Sought: a crystal, out of 13 crystals that contain aluminium, whose band gap is within 0.100 eV of 1.077 eV. Method: mBJ. Program: VASP. One candidate per run. Lattice parameters and atomic positions come from an earlier relaxation with PBEsol. Each candidate is listed with its mean atomic mass, which is already known.

\begin{tabular}{lrr}
\hline
candidate & structure & mean atomic mass (u) \\
\hline
YAlIn2N4 & P3m1 & 50.2 \\
ScAlFe2O6 & R3 & 28.0 \\
Al3InO6 & R3 & 29.2 \\
AlGaIn3As5 & Cm & 81.6 \\
Al4AsN3 & P-43m & 28.1 \\
AlIn2As3 & Cmc2\_1 & 80.2 \\
GaAlN2 & R-3m & 31.2 \\
Al4InN5 & R-3m & 29.3 \\
ScAlN2 & P-4m2 & 25.0 \\
AlGa4Sb5 & I-4 & 91.5 \\
TaAlPb2O6 & P4/mmm & 71.8 \\
ScAl2BN4 & Pm & 20.7 \\
Sc4AlGaN6 & Cm & 30.0 \\
\hline
\end{tabular}

For crystals that contain aluminium, earlier results indicate that the band gap is mostly smaller when the mean atomic mass is higher. This is used to select candidates. Al4InN5 is taken first. Result: 4.083 eV. Above target, so the next choice is AlIn2As3, with a higher mean atomic mass of 80.2 u. It yields 1.333 eV. The straight line through the two latest results reaches the target near a mean atomic mass of 84.9 u. The nearest candidate left is AlGaIn3As5, at 81.6 u, which gives 1.072 eV. This crystal satisfies the tolerance for the target value 1.077 eV, which ends the search after three runs.